**Crystals that contain magnesium: looking for a chosen elastic constant C44**

Among 11 crystals that contain magnesium, we want one whose elastic constant C44 comes to 60 GPa, within 2 GPa. Calculations run one candidate at a time with MACE-MPA-0 in MACE.

For each candidate, the formation energy from earlier calculations is as follows.

```
candidate,structure,formation energy (eV/atom)
MgAlInO4,R3m,-2.548
MgZn2Cd3O6,P31m,-1.516
Lu2MgGa,Heusler,-0.302
Mg4SiSnO8,F-43m,-2.615
MgNi3C,Pm-3m,-0.159
Mg4TeSe2S,P3m1,-1.186
MgScGa3CdO8,R3m,-2.294
MgS,rock salt,-1.431
Mg2AlIn3O8,R-3m,-2.252
Mg4Te3Se,P-4m2,-0.979
MgPbTeSe,R3m,-0.737
```

In earlier results for crystals that contain magnesium, the ones whose formation energy is higher mostly have an elastic constant C44 that is lower, so the formation energy is a useful guide here. Our first calculation is for Mg4TeSe2S and gives 14 GPa. That is too low, so a crystal with a lower formation energy is next: Mg4SiSnO8, whose formation energy is -2.615 eV/atom. It gives 98 GPa. A straight line through the last two results puts the target at a formation energy of about -1.969 eV/atom. Of the candidates left, Mg2AlIn3O8 comes nearest (-2.252 eV/atom), and it gives 60 GPa. That matches the target of 60 GPa, and the search ends after three runs.